The aim was to find the pressure at which the band gap of MgF2 (rutile) reached 7.317 eV, within 0.030 eV. This was determined by calculations with PBEsol in Elk. Before these calculations, all structures had been relaxed using r2SCAN. Only the settings 0, 2.5, 5 and 10 GPa were open to calculation.

At 0 GPa, the starting point, the result was 7.029 eV. The value from the first run was too low, and that run had already used a setting at the limit of the range. This left settings on one side only. The run with 2.5 GPa gave 7.174 eV.

A linear estimate from the last two runs gave about 5.0 GPa, and the calculation was therefore made at 5 GPa, the nearest setting, yielding 7.311 eV. With this value inside the tolerance, the search was complete after three runs.